# Finding a crystal among point defects in crystals that contain selenium that has the wanted maximum gap near the Fermi level

Which of these 8 point defects in crystals that contain selenium has a maximum gap near the Fermi level of 0.323 eV, within 0.010 eV? The maximum gap near the Fermi level is calculated with PBE in CP2K, one candidate at a time. Earlier calculations give the distance to the site's neighbours of each candidate, listed below.

| candidate | crystal structure | defect | mean distance to neighbours (Å) |
|---|---|---|---|
| Zn2CdSeS2 | Cm | 25% P | 2.451 |
| Cd2TeSe | R3m | I-doped, cell of 28 atoms | 3.151 |
| Ge3TeSeS | Cm | P-doped, cell of 24 atoms | 2.524 |
| PbSe | rock salt | 6.25% Ag | 3.003 |
| GeAsSe | – | Ga-doped, sheet, cell of 24 atoms | 2.490 |
| Zn4Te2SeS | Amm2 | 6.25% Cu | 2.514 |
| Pb3SeS2 | I4/mmm | As-doped, cell of 30 atoms | 3.015 |
| Cd4SeS3 | Amm2 | As-doped, cell of 32 atoms | 2.632 |

The choice is guided by earlier results for point defects in crystals that contain selenium, where the maximum gap near the Fermi level is mostly smaller when the distance to the site's neighbours is larger.

Starting with Ga-doped GeAsSe, we get 1.665 eV. That is too high, so next comes a crystal with a larger distance to the site's neighbours: As-doped Pb3SeS2, at 3.015 Å. It gives 0.285 eV. Drawing a straight line through the last two points, the target should sit near a distance to the site's neighbours of 3.001 Å. PbSe with 6.25% Ag is nearest among those left, with 3.003 Å, and comes out at 0.323 eV. So this is the crystal we were looking for.